# Target lattice parameter b for Ge2NF (Aem2): search over the pressure

The aim is to find the pressure at which Ge2NF (Aem2) has a lattice parameter b of 5.4231 Å, to within 0.0050 Å. Calculations use rev-vdW-DF2 in VASP. The choice of setting is limited to 0, 1.5, 3 and 4.5 GPa.

The first run, at 0 GPa, gives 5.4736 Å. The value so far is too high. Since pressure usually shortens the lattice parameters, the next setting is 1.5 GPa. It gives 5.4252 Å. The value 5.4252 Å at 1.5 GPa meets the target of 5.4231 Å. This took two runs.